Target: mean nearest-neighbour distance of Al6Co2RhRu3 (Cmmm) equal to 2.540 Å, tolerance 0.001 Å. Variable: biaxial strain in the (001) plane. Method: r2SCAN. Program: VASP. Runs are available only at the following settings: -0.8, 0, +0.8 and +1.6 %.

The initial calculation at 0 % yields 2.522 Å. The current result is too low. It is known that stretching a crystal usually moves its atoms apart. Accordingly, +1.6 % is chosen next. Result: 2.540 Å. The search is terminated: the tolerance is satisfied after two runs.